# Which of the films that contain carbon has the wanted electron affinity

Among 10 films that contain carbon, we look for an electron affinity of 3.3 eV, within 0.1 eV. Calculations with PBEsol in SIESTA 5.4.2 test the candidates one after another. The geometry was not relaxed here. That step used PBE beforehand. We start from earlier calculations. They give the following band gap for the candidates.

| candidate | crystal structure | film | band gap (eV) |
|---|---|---|---|
| Al4C3(10-11) | R-3m | 8.7 Å | 1.3 |
| NbGaC2(10-10) | P6_3mc | 11.9 Å | 0.3 |
| SiC(10-10) | P6_3mc | 5.4 Å, H-capped | 3.1 |
| SnGeSiC(11-20) | R3m | 3.8 Å | 0.8 |
| Si6GeC(010) | Cm | 3.7 Å | 0.7 |
| Ca4TeCI2(010) | C2/m | 4.2 Å | 1.5 |
| ZrSiC2(11-20) | R3m | 6.6 Å | 0.7 |
| Si6SnC(11-20) | R3m | 3.8 Å | 0.2 |
| SiSnC2(11-20) | P3m1 | 6.7 Å | 0.7 |
| TiC(110) | zinc blende | 10.0 Å | 0.2 |

We can use a trend here. Earlier results for films that contain carbon show that the electron affinity is mostly smaller where the band gap is larger. This points to the next candidate.

1. We start with Si6GeC(010). The result is 4.3 eV.
2. That is too high. So a crystal with a larger band gap comes next: Ca4TeCI2(010), whose band gap is 1.5 eV. It gives 1.6 eV.
3. Draw a straight line through the last two results. It reaches the target near a band gap of 1.0 eV. The closest remaining candidate is SnGeSiC(11-20) (0.8 eV), which gives 4.0 eV.
4. Above target, so the search turns to a larger band gap. Al4C3(10-11) has 1.3 eV and gives 2.9 eV.

The search ends here without a match. From the results so far and the rule behind the search, the wanted crystal should have a band gap between 0.8 eV and 1.3 eV. None of the untried candidates falls in that range. The closest result came from Al4C3(10-11), at 2.9 eV.